TaAl3 (I4/mmm): locating the pressure that yields a chosen product of resistivity and mean free path

Using PBEsol in Quantum ESPRESSO 7.5, runs on TaAl3 (I4/mmm) are made at several values of pressure until the product of resistivity and mean free path comes to 51.494 ×10⁻¹⁶ Ω m², within 0.200 ×10⁻¹⁶ Ω m². Only the settings 0, 3, 6 and 9 GPa were available for the calculations.

Starting at 0 GPa, the calculation yielded 48.016 ×10⁻¹⁶ Ω m². Since the first run already sat at the end of the range and fell short of the target, the only settings left to test are on the opposite side. Setting 3 GPa was taken next and gave 50.014 ×10⁻¹⁶ Ω m². According to a linear estimate based on the last two runs, the target lies at about 5.2 GPa. The nearest possible setting is 6 GPa, and it gave 51.528 ×10⁻¹⁶ Ω m². This result falls within the accepted tolerance around the target of 51.494 ×10⁻¹⁶ Ω m². No further setting was tested.

The table below records each of these runs in the sequence in which it was performed.

```
pressure (GPa)	resistivity × mean free path (×10⁻¹⁶ Ω m²)
0	48.016
3	50.014
6	51.528
```